**Selection by change in volume per atom from point defects in crystals that contain selenium**

Candidates are taken from 12 point defects in crystals that contain selenium and calculated one by one with GPAW at the PBE+D3(BJ) level, until one has a change in volume per atom within 0.1 % of -2.2 %.

Earlier calculations give the following distance to the site's neighbours for each candidate.

\begin{tabular}{lrrr}
\hline
candidate & crystal structure & defect & mean distance to neighbours (Å) \\
\hline
ZrHfSeS3 & P3m1 & Br-doped, cell of 24 atoms & 2.78 \\
Mo4Se5S3 & P3m1 & As-doped, cell of 36 atoms & 2.55 \\
HfSeS & Pm & 25\% As & 2.72 \\
Mo2SeS3 & P-6m2 & Nb-doped, cell of 36 atoms & 2.49 \\
Al4Se3S & P3m1 & Ge-doped, cell of 32 atoms & 2.50 \\
PtSnSe3S & P3m1 & P-doped, cell of 24 atoms & 2.39 \\
TaSnSe2S2 & P3m1 & 25\% Cl & 2.62 \\
ZrHfSe2S2 & P3m1 & As-doped, +1\% biaxial strain in the (0001) plane, cell of 24 atoms & 2.66 \\
In2SeS & P-6m2 & 6.25\% Zn & 2.45 \\
Se & P3\_221 & 11.1\% P & 2.30 \\
VSbSe4 & P-6m2 & Mo-doped, cell of 24 atoms & 2.55 \\
Mg2Cd4Se3S3 & P-3m1 & 25\% Ag & 2.71 \\
\hline
\end{tabular}

Among point defects in crystals that contain selenium, a larger distance to the site's neighbours has mostly gone with a larger change in volume per atom in earlier results, and the search uses this.

The first candidate is As-doped Mo4Se5S3. Its change in volume per atom is -0.3 %.

The value is too high. P-doped PtSnSe3S, whose distance to the site's neighbours is smaller at 2.39 Å, is calculated next and gives -2.2 %.

The crystal sought has been found, after two runs.